We look for the biaxial strain in the (001) plane that brings the density of CaSe (rock salt) to 3.98 g/cm³, allowing a tolerance of 0.01 g/cm³. The calculations use PBEsol in Quantum ESPRESSO 7.5. Since calculations could be done at -3, -2, -1 and 0 % only, the question must be answered among these values.

A first calculation at 0 % yields 3.91 g/cm³. -1 % is the next choice: the value is too low, and stretching a crystal usually lowers its density. It yields 3.98 g/cm³. We have thus reached 3.98 g/cm³ within the tolerance, and the search finishes here.